Calculations with LDA in GPAW 26.7.0, one candidate at a time, look for a band gap of 0.43 eV within 0.07 eV among 11 crystals of space group Cm. Geometries come from a relaxation with r2SCAN. Candidates and their known mean atomic mass:

| candidate | mean atomic mass (u) |
|---|---|
| AlGa6InN8 | 42.0 |
| Al6SbAs2P3 | 43.9 |
| Li3AlGa2Se3S3 | 43.4 |
| Si7Ge | 33.7 |
| TaW3Si4Ge4 | 94.6 |
| Sr2LiPt | 94.3 |
| MgSnS3 | 47.8 |
| Al2In4As3P3 | 69.2 |
| Si3Pb5C2 | 114.4 |
| AlGa7N8 | 39.2 |
| Ge2BiSbS5 | 70.7 |

In earlier results for crystals of space group Cm, mean atomic masses and band gaps mostly move in opposite directions: a higher mean atomic mass usually means a smaller band gap. This guides the choice.

The first candidate, TaW3Si4Ge4, gives 0.00 eV. Since the target is undershot, the next candidate is Al2In4As3P3, whose mean atomic mass is lower at 69.2 u, and it returns 0.45 eV. This crystal is the one looked for, and the search ends here.